For Hf2SnSe3S3 (single layer), the biaxial strain in its plane giving a band gap of 0.869 eV within 0.010 eV is sought through r2SCAN calculations in VASP 6.6.1. The accessible settings are limited to -3, -1.5, 0, +1.5 and +3 %.

We start at −1.5 % and obtain 0.744 eV. The value falls short of the target. Since a single run gives no direction, we try −3 % next, obtaining 0.674 eV. Next comes +1.5 %, the setting closest to the linear estimate of about +1.2 %. It gives 0.864 eV. Agreement with the target of 0.869 eV is within the tolerance, which concludes the search after three runs.